I looked for the biaxial strain in the (0001) plane at which Li6BiP (P-6m2) has a mean nearest-neighbour distance of 2.519 Å, allowing 0.002 Å either way, and used PET-OMAD-S in UPET 0.3.1 for every run. Runs can be done at -1.5, -0.75, 0, +0.75 and +1.5 % and at no other setting.

The search began at 0 %, with a result of 2.534 Å.

At this point the result was too high. It is known that stretching a crystal usually moves its atoms apart, and that told me which side to search on. The next setting was -1.5 %, with a result of 2.519 Å. Since this lies within the tolerance, no further runs were needed. The search took two runs in total.